Selecting from crystals of three elements by Fermi velocity

Here the question is which of 8 crystals of three elements reaches a Fermi velocity of 3.6 ×10⁵ m/s, within 0.2 ×10⁵ m/s. The candidates are calculated with r2SCAN+D3(BJ) in GPAW 26.7.0, one at a time. These calculations start from structures that had been relaxed with PBE, not with the method used for the values themselves.

The mean atomic mass is already known for every candidate and is listed in the table below.

```
candidate	structure	mean atomic mass (u)
Cu2PF	P-4m2	44.3
BaGaCu2	R-3m	83.5
CdAg2Pb	Pmm2	133.8
Ga2AgAu	Heusler	111.1
GaSbP2	P-4m2	63.4
Cu2NF	P-4m2	40.0
Cu2AsF	P-4m2	55.3
TlCdAg2	Pmm2	133.1
```

Earlier results for crystals of three elements show that those with a higher mean atomic mass mostly have a higher Fermi velocity, and this guides the choice of candidates.

1. The first candidate is CdAg2Pb, with a Fermi velocity of 9.4 ×10⁵ m/s.
2. This is above the target. A lower mean atomic mass should help. Cu2AsF has a mean atomic mass of 55.3 u, and its result is 6.3 ×10⁵ m/s.
3. Too high. Cu2NF, with a lower mean atomic mass of 40.0 u, comes next. It yields 3.5 ×10⁵ m/s.

Since the result lies within the tolerance of the target, this is the crystal we were searching for.